Here I look among 8 crystals that contain indium for one with a minimum optical phonon frequency of 104.59 cm⁻¹ within 4.00 cm⁻¹, calculating each candidate in turn with PBEsol in VASP.

The table below shows the mean nearest-neighbour distance for every candidate, taken from earlier calculations.

\begin{tabular}{lrr}
\hline
candidate & structure & mean nearest-neighbour distance (Å) \\
\hline
Al3InSb4 & P-43m & 2.694 \\
GaIn3P4 & I-43m & 2.530 \\
GaIn3N4 & P3m1 & 2.072 \\
KInSe2 & P-4m2 & 2.743 \\
InBPN & R3m & 1.810 \\
ScAlIn2N4 & P2/m & 2.185 \\
AlGa2InBi2As2 & Pm & 2.556 \\
InAg3 & P-3m1 & 2.866 \\
\hline
\end{tabular}

Earlier results for crystals that contain indium show that those with a larger mean nearest-neighbour distance mostly have a lower minimum optical phonon frequency. I use this to choose the next candidate.

For GaIn3P4, my first candidate, I obtain 35.13 cm⁻¹. The value is too low, so the next candidate is GaIn3N4, with a smaller mean nearest-neighbour distance of 2.072 Å. It yields 63.40 cm⁻¹. To bring the value up I need a smaller mean nearest-neighbour distance, so I calculate InBPN (1.810 Å) and find 140.04 cm⁻¹. Answer: no match found. Going by the results so far and the rule I followed, the mean nearest-neighbour distance of the wanted crystal should lie between 1.810 Å and 2.072 Å. No untried candidate falls in this interval. The nearest value came from InBPN, with 140.04 cm⁻¹.